This entry records a search among 11 crystals that contain ruthenium for one with a bulk modulus of 189.21 GPa, within 5.00 GPa. Candidates are calculated one after another with PBEsol, using VASP.

For reference, the table below lists the formation energy of every candidate from previous calculations.

| candidate | structure | formation energy (eV/atom) |
|---|---|---|
| TiRuTe | half-Heusler | −0.597 |
| TiRu2 | Cmmm | −0.257 |
| CuRu3 | Pmm2 | 0.241 |
| GaRu | CsCl type | −0.305 |
| RuAsP | Pmn2_1 | −0.551 |
| NbAlNiRu | P4mm | −0.416 |
| Nb2RuC | P6_3/mmc | −0.378 |
| RuWMo2 | Heusler | 0.198 |
| Pd3Ru | Cu3Au type | 0.203 |
| TaNbRu6 | P4/mmm | −0.150 |
| SrCaRu4P4 | Cmmm | −0.949 |

In earlier results for crystals that contain ruthenium, those with a higher formation energy have mostly had a higher bulk modulus. This trend, which holds for crystals that contain ruthenium, is used to guide the choice.

First, RuWMo2 is calculated: 297.83 GPa. Too high, so NbAlNiRu is chosen next for its lower formation energy of −0.416 eV/atom. Its result is 203.35 GPa. The last two results, joined by a straight line, reach the target at a formation energy of approximately −0.508 eV/atom. The next candidate is therefore RuAsP (−0.551 eV/atom), giving 186.82 GPa. With this result the crystal sought has been found, and the search ends.